At which strain along [001] under uniaxial stress does the volume per atom of Si2Ge (Cm) reach 22.873 Å³, within 0.010 Å³? We answer this with calculations using GFN1-xTB in tblite. Runs are available at -0.75, 0, +0.75 and +1.5 % and at no other settings.

Our starting point is 0 %, which gives 22.768 Å³. Our current value is too low. Because stretching a crystal usually gives it more volume, the next run uses +0.75 %, and the result is 22.831 Å³.

The straight line through our last two points crosses the target near +1.25 %. Running at +1.5 %, the closest setting, gives 22.897 Å³. None of the available settings gives a result within the tolerance. The target of 22.873 Å³ falls between the results for +0.75 % and +1.5 %, which are neighbours. The closest is +1.5 %, with 22.897 Å³. Linear interpolation between the two results suggests the target would be met at about +1.23 %.

It helps to collect all the runs in one place, so the table below gives them in the order they were made.

| strain (%) | volume per atom (Å³) |
|---|---|
| 0 | 22.768 |
| 0.75 | 22.831 |
| 1.5 | 22.897 |